Solving for strain along [100] under uniaxial stress: the uniaxial stress of SiGeO4 (Cmmm)

At which strain along [100] under uniaxial stress does the uniaxial stress of SiGeO4 (Cmmm) reach -7.166 GPa, within 0.700 GPa? PBEsol calculations in SIESTA 5.4.2 answer this. The set of possible settings consists of -1.5, -0.75, +0.75 and +1.5 % and nothing in between.

The first run, at -0.75 %, gives -3.634 GPa. We know that more stretching needs more tensile stress. With the current value too high, this points to -1.5 %, which yields -7.508 GPa.

This matches the target -7.166 GPa within the tolerance, so no further run is needed. The search uses two runs. Interpolating between the runs, exactly -7.166 GPa would occur at about -1.434 %.